Finding a target volume per atom among crystals of two elements

The runs below search 12 crystals of two elements for one whose volume per atom is 18.6 Å³, allowing 0.7 Å³ either way. Each run covers one candidate and uses PBE+D3 in VASP 6.6.1. The following table shows the mean atomic mass of all candidates, known in advance.

```
candidate     structure  mean atomic mass (u)
HgS         zinc blende                 116.3
LaRu2       cubic Laves                 113.7
HfS2          CdI2 type                  80.9
TaN           NiAs type                  97.5
CdO           rock salt                  64.2
TaSe2         CdI2 type                 113.0
InAs        zinc blende                  94.9
Li2Se      antifluorite                  31.0
TaS2          CdI2 type                  81.7
GaN            wurtzite                  41.9
BN                  R3m                  12.4
PbSe          rock salt                 143.1
```

For crystals of two elements, the mean atomic mass and the volume per atom have mostly risen together in earlier results. Those with a higher mean atomic mass tend to have a larger volume per atom, and this guides the choice.

The search starts with PbSe, whose volume per atom turns out to be 29.4 Å³. Too high, so the next choice is TaS2, whose mean atomic mass is lower (81.7 u). The result is 19.3 Å³. This is the crystal that was looked for, found after two runs.